The question is which of 11 crystals that contain niobium has a formation energy of −1.84 eV/atom, within 0.09 eV/atom. To answer it, the formation energy is calculated with PBEsol in Quantum ESPRESSO, one candidate after the other. Below, the mean nearest-neighbour distance of each candidate is given as found in earlier calculations.

\begin{tabular}{lr}
\hline
candidate & mean nearest-neighbour distance (Å) \\
\hline
NbAl (Cmmm) & 2.80 \\
NbReW (Cmmm) & 2.70 \\
Nb2SiC (R-3m) & 2.31 \\
ZrNb3C4 (Pm-3m) & 2.25 \\
Nb2W3Mo3 (R-3m) & 2.74 \\
TaNb3Bi4 (C2) & 2.85 \\
BaNbNO2 (P4mm) & 2.11 \\
Sc2Nb2CN3 (R-3m) & 2.20 \\
HfNbN2 (Imma) & 2.21 \\
TiNbW2O8 (P2/m) & 1.97 \\
Ti2NbMoO8 (C2/m) & 1.97 \\
\hline
\end{tabular}

For crystals that contain niobium, earlier results suggest that the mean nearest-neighbour distance and the formation energy tend to rise together. Candidates with a larger mean nearest-neighbour distance are therefore expected to have a higher formation energy.

For BaNbNO2, the first candidate, the calculated formation energy is −2.35 eV/atom.

The value falls short of the target, so the next choice is ZrNb3C4, whose mean nearest-neighbour distance is larger at 2.25 Å. Its result is −0.71 eV/atom.

Next comes Sc2Nb2CN3, whose mean nearest-neighbour distance of 2.20 Å is closest to the linear estimate of 2.15 Å. Its result is −1.29 eV/atom.

No match was found. The expected mean nearest-neighbour distance lies between 2.11 Å and 2.20 Å, based on the results collected and on the rule that steered the search. None of the candidates not yet tried falls inside this interval. The one that came closest was BaNbNO2, with −2.35 eV/atom.